We look for a crystal with a minimum direct gap of 0.625 eV, within 0.100 eV, among 8 crystals of three elements. Candidates are calculated one at a time with r2SCAN, using GPAW 26.7.0. Before these calculations, the structures were relaxed with LDA.

The following table gives the mean atomic mass of every candidate. These values are known beforehand.

```
candidate,mean atomic mass (u)
InTlTe2 (I4/mcm),144
Sr2FeI6 (Fm-3m),110
CuScO2 (P6_3/mmc),35
Si2GeN4 (P2_1/m),26
ScInN2 (R-3m),47
Li2MnO3 (C2/m),19
Ga3Sb2As (I-4m2),88
GaInP2 (P-4m2),62
```

Earlier results for crystals of three elements show that those with a higher mean atomic mass mostly have a smaller minimum direct gap. This guides the choice of candidates.

We start with CuScO2, which gives 2.577 eV.

That is too high. A candidate with a higher mean atomic mass is needed, so Ga3Sb2As (88 u) comes next and gives 0.568 eV.

With this result, the search for a crystal near 0.625 eV is complete.